The band gap of HfCdB2O6 (R-3) should come to 3.76 eV, within 0.01 eV. The question is which biaxial strain in the (0001) plane achieves this, and PBEsol calculations in GPAW settle it. The calculations could be run only at 0, +0.8, +1.6 and +2.4 %.

The search begins at 0 %, which gives 3.92 eV. The first run sat at one end of the range of settings, and its result came out too high. That leaves settings on one side only. The next run, at +0.8 %, gives 3.84 eV. Following a straight line through the last two points leads to about +1.60 %. The nearest setting on offer is +1.6 %, and it yields 3.76 eV. The value falls within the tolerance. With three runs, the search is complete.